**Which of the crystals that contain lanthanum has the wanted band gap**

This entry searches 16 crystals that contain lanthanum for one with a band gap of 1.435 eV, within 0.200 eV. Candidates are calculated one by one with HSE06 in the unnamed plane-wave code.

From earlier calculations, the candidates have the following values of formation energy.

```
candidate	formation energy (eV/atom)
La2PO2 (I4/mmm)	-2.6676
La2AlInO6 (R-3)	-2.9717
LaGa2Ag3O6 (C2/m)	-1.5180
La2GaAg3O6 (C2/m)	-1.8388
CaLa2MnO6 (R-3)	-2.9290
La2MnCdO6 (R-3)	-2.5309
La3Sb2S (P-3m1)	-1.7728
LaAlGe (P-6m2)	-0.8193
La2CuAu (P4/mmm)	-0.4759
LaZnAl (P-6m2)	-0.4720
La2InFeO6 (R-3)	-2.6177
LaBiTeO2 (I4mm)	-1.9904
LaZnAuSb2 (P3m1)	-0.7122
La2CdCu (P4/mmm)	-0.2541
La3GaO (Pm-3m)	-1.4597
LaZnPO (P4/nmm)	-2.0109
```

For crystals that contain lanthanum, earlier results indicate that the band gap is mostly smaller where the formation energy is higher. The search uses this to decide which candidate to try.

The search starts with LaZnAuSb2. The result is 0.198 eV.

Too low. Next is a crystal with a lower formation energy, La3GaO at -1.4597 eV/atom. Result: 0.000 eV.

The rule of thumb fails for La3GaO. Its result lies further from the target. Other things than the formation energy matter too. Search continues. Since the value falls short, we turn to LaZnPO, with a lower formation energy of -2.0109 eV/atom. The result is 1.478 eV.

This crystal meets the target. Done.